The task is to find which of 11 crystals that contain lithium has a minimum direct gap of 3.3 eV, within 0.2 eV. The minimum direct gap is calculated one candidate at a time with rSCAN in VASP 6.6.1. For the crystal structures, a relaxation with another method, PBEsol, was done first.

For each candidate, the mean atomic mass is already known, as listed below.

\begin{tabular}{lrr}
\hline
candidate & structure & mean atomic mass (u) \\
\hline
CaLiGeHO4 & P2\_1 & 23.08 \\
Li2PtF6 & P4\_2/mnm & 35.88 \\
Li2WSnSe6 & R3 & 79.03 \\
LiSbS2 & P-3m1 & 48.21 \\
CaLiSnHO4 & P2\_1 & 28.84 \\
Li2HfO3 & C2/c & 40.06 \\
LiGa2AgS4 & I-42m & 47.81 \\
Li2TaNbO6 & C2 & 38.37 \\
Li2WSnS6 & R3 & 50.88 \\
CaLiSiHO4 & P2\_1 & 17.51 \\
BaLiAs & P-6m2 & 73.06 \\
\hline
\end{tabular}

For crystals that contain lithium, earlier results suggest a trend: the mean atomic mass and the minimum direct gap tend to move in opposite directions, so those with a higher mean atomic mass mostly have a smaller minimum direct gap. This guides which one to pick.

The search begins with Li2PtF6. Its minimum direct gap is 3.0 eV. That is too low, so the next candidate should have a lower mean atomic mass: CaLiSnHO4, with a mean atomic mass of 28.84 u. It gives 3.3 eV. That is close enough to 3.3 eV, so the search stops with this crystal.